Among 9 crystals that contain sulfur, I look for one with a band gap of 1.05 eV, allowing 0.09 eV either way. Each candidate is calculated separately with WC in GPAW. For the structures themselves I relied on a prior relaxation with r2SCAN.

The mean atomic mass of each candidate is already known and is listed below.

| candidate | structure | mean atomic mass (u) |
|---|---|---|
| Ba2Na2CS | P-6m2 | 61 |
| MgAl2In2CdS8 | Imm2 | 48 |
| Mg2GaAgS4 | Pmn2_1 | 44 |
| Pb4SeS3 | Pmmm | 125 |
| CdZnS2 | P3m1 | 60 |
| Pb4Te2SeS | Pmmm | 149 |
| GeS2 | I-42d | 46 |
| K2S | antifluorite | 37 |
| Mg2SeS | F-43m | 40 |

For crystals that contain sulfur, earlier results suggest that the band gap is mostly smaller where the mean atomic mass is higher. I let this guide the search.

1. For Mg2GaAgS4, the first crystal I calculate, the result is 2.15 eV.
2. That is too high, so I turn to a crystal with a higher mean atomic mass: Ba2Na2CS, whose mean atomic mass is 61 u. It gives 0.33 eV.
3. The result lies below the target. Next I take MgAl2In2CdS8, with a lower mean atomic mass of 48 u, and obtain 1.76 eV.
4. The linear estimate from the last two results is a mean atomic mass of about 54 u. Among the remaining crystals, CdZnS2 with 60 u is nearest, and its result is 1.18 eV.

If the results so far and the search rule are right, the wanted crystal has a mean atomic mass between 60 u and 61 u. I find no untried candidate in that range, so I end the search here. The closest I got was CdZnS2, at 1.18 eV, against a target of 1.05 eV.